Screening films that contain cadmium by ionisation energy

The aim is to find, among 12 films that contain cadmium, a crystal whose ionisation energy comes to 5.526 eV within 0.030 eV. The ionisation energy of one candidate at a time is calculated with PBE in GPAW. The geometries come from an earlier relaxation with PBEsol and were kept as they were for the present calculations. For each candidate, the band gap is already available from earlier calculations and is collected in the table that follows.

```
candidate	crystal structure	film	band gap (eV)
CdTe(10-10)	wurtzite	15.9 Å	1.233
CdSO4(100)	Pmn2_1	16.3 Å	2.925
MgCd3Se2S2(010)	Cm	10.5 Å	1.764
Zn2CdHgS4(11-20)	P3m1	7.9 Å	1.844
CdSe(10-10)	wurtzite	3.7 Å	1.733
CdS(11-20)	wurtzite	12.4 Å	1.703
ZnCdTe2(110)	I-42d	8.9 Å	1.655
Cd5SeS4(100)	Imm2	4.2 Å	2.261
In2CdSe4(101)	I-42m	15.5 Å	0.903
Cd3Se2S(10-10)	–	11 Å, S at the surface	1.340
Zn3CdO4(010)	Cm	8.3 Å	1.031
Cd3Hg2Ge5N10(11-20)	–	8 Å, Hg at the surface	0.327
```

In earlier results for films that contain cadmium, a higher ionisation energy mostly appears together with a larger band gap, and the search used this relation to decide which candidates to calculate.

A first calculation, for MgCd3Se2S2(010), returns 5.907 eV. To bring the value down, the search turns to Cd3Se2S(10-10), which has a smaller band gap of 1.340 eV. Its result is 5.901 eV. Since the value lies above the target, the search moves to a smaller band gap and takes Zn3CdO4(010) (1.031 eV), which yields 5.916 eV. The result for Zn3CdO4(010) moved away from the target, against the rule of thumb, which shows that the band gap is not all that matters. The search continues from here. Being above the target, this calls for a smaller band gap. The next candidate is therefore Cd3Hg2Ge5N10(11-20), whose band gap of 0.327 eV leads to 5.359 eV. Being below the target, this calls for a larger band gap. The next candidate is therefore In2CdSe4(101), whose band gap of 0.903 eV leads to 5.538 eV. With 5.538 eV, In2CdSe4(101) meets the target of 5.526 eV after five runs.